### Zn6Te5S (Cm): volume per atom controlled by biaxial strain in the (010) plane

For Zn6Te5S (Cm), the biaxial strain in the (010) plane is sought at which the volume per atom comes to 28.2 Å³ (within 0.1 Å³). The runs use PBE in VASP 6.6.1. Only the settings -1, 0, +1 and +2 % are available for runs.

Starting at 0 %, the result is 27.9 Å³. So far the value is too low, and stretching a crystal usually gives it more volume. Hence the next run uses +2 %. Result: 28.6 Å³. A linear estimate from the last two runs gives about +0.9 %. The next run uses the nearest setting, +1 %, and gives 28.2 Å³. At +1 % the value is 28.2 Å³, which meets the target of 28.2 Å³. The search took three runs.